## The maximum gap near the Fermi level across bismuth-doped crystals: finding a match to a target

The task is to find, among 11 bismuth-doped crystals, a crystal whose maximum gap near the Fermi level is 0.827 eV to within 0.080 eV. Candidates are computed one by one with r2SCAN in VASP. The distance to the site's neighbours of each candidate is known from earlier calculations and is listed below.

```
candidate   crystal structure                      defect  mean distance to neighbours (Å)
BAs               zinc blende  Bi-doped, cell of 54 atoms                            2.254
Be4Te3Se                P-43m  Bi-doped, cell of 32 atoms                            2.486
SiO2                    I-42d  Bi-doped, cell of 48 atoms                            2.102
Si                       Cmcm  Bi-doped, cell of 60 atoms                            2.660
HgCdTe2                 P-4m2  Bi-doped, cell of 32 atoms                            3.048
Sr3HfTi2O9              P-3m1  Bi-doped, cell of 30 atoms                            2.165
TiSn3SeS7                  Cm  Bi-doped, cell of 24 atoms                            2.719
Mg2Ge            antifluorite  Bi-doped, cell of 48 atoms                            2.908
SiS2                   P2_1/c  Bi-doped, cell of 36 atoms                            2.613
Mg2Si            antifluorite  Bi-doped, cell of 48 atoms                            2.936
ZrTiO4                   P2/c  Bi-doped, cell of 24 atoms                            2.374
```

We choose with a rule drawn from earlier results for bismuth-doped crystals: a larger distance to the site's neighbours mostly means a smaller maximum gap near the Fermi level.

1. We start with Bi-doped ZrTiO4, whose maximum gap near the Fermi level comes out as 2.292 eV.
2. To bring the value down, we pick Bi-doped Mg2Si, whose distance to the site's neighbours of 2.936 Å is larger. This yields 0.326 eV.
3. A straight line through the last two results puts the target at a distance to the site's neighbours of about 2.793 Å. Of the candidates left, Bi-doped TiSn3SeS7 comes nearest (2.719 Å), and it gives 0.440 eV.
4. To bring the value up, we pick Bi-doped SiS2, whose distance to the site's neighbours of 2.613 Å is smaller. This yields 1.959 eV.
5. A linear estimate based on the last two results suggests a distance to the site's neighbours of about 2.692 Å. We therefore calculate Bi-doped Si, whose distance to the site's neighbours of 2.660 Å is the nearest remaining, and find 0.455 eV.

There is no match, then. According to both the search rule and the results in hand, the crystal we want ought to have a distance to the site's neighbours somewhere between 2.613 Å and 2.660 Å. None of the untried candidates lies between those values. Of everything computed, Bi-doped Si came closest, at 0.455 eV.